Among 11 crystals that contain tin, one with a formation energy of -1.976 eV/atom (tolerance 0.080 eV/atom) is sought. Each candidate is calculated in turn with PBE in CP2K 2026.2.

The table lists the volume per atom of every candidate, as known from earlier calculations.

```
candidate       structure  volume per atom (Å³)
Si3Ge3SnC            Amm2                19.219
TaInSn2O6          P4/mmm                14.094
Sn4SeS3              C2/m                26.061
PdSn2Pb2             P2/c                27.243
SiSnSe4               I-4                31.069
Zn2Cd2GeSn3O12         R3                12.518
Sr4Sn3              I-43d                38.195
NbAlSn2O6          P4/mmm                12.390
Si7GeSn2C2             Cm                19.486
Zn3SnO4                Cm                13.863
Si2Ge4SnPb             Pm                26.474
```

Earlier results for crystals that contain tin show that those with a larger volume per atom mostly have a higher formation energy. This guides the choice. The first run, for Si3Ge3SnC, gives 0.402 eV/atom. Too high, hence Zn2Cd2GeSn3O12, with volume per atom 12.518 Å³, which is smaller. It gives -1.318 eV/atom. To come down, the search turns to a smaller volume per atom: NbAlSn2O6 (volume per atom 12.390 Å³) yields -1.996 eV/atom. This matches -1.976 eV/atom within the tolerance, so this crystal is the one looked for.